Tuning the density of Mg5ZnO6 (Cmmm) by biaxial strain in the (001) plane

We want the biaxial strain in the (001) plane at which Mg5ZnO6 (Cmmm) has a density of 4.07 g/cm³, to within 0.01 g/cm³. To find it we run PET-OMat-S in UPET at several settings. Only -1, -0.5, 0, +0.5 and +1 % are available as settings for a run.

We start at 0 % and get 4.02 g/cm³. The current result is too low. It helps to recall that stretching a crystal usually lowers its density. Following that, we moved to −0.5 %, with a result of 4.04 g/cm³. A straight line through the last two runs reaches the target at about −1.25 %. The nearest setting we can use is −1 %, and it gives 4.07 g/cm³. The result lies within the tolerance, and we stop the search at this point.

The table below collects every run mentioned so far, kept in the order it was carried out.

| strain (%) | density (g/cm³) |
|---|---|
| 0 | 4.02 |
| −0.5 | 4.04 |
| −1 | 4.07 |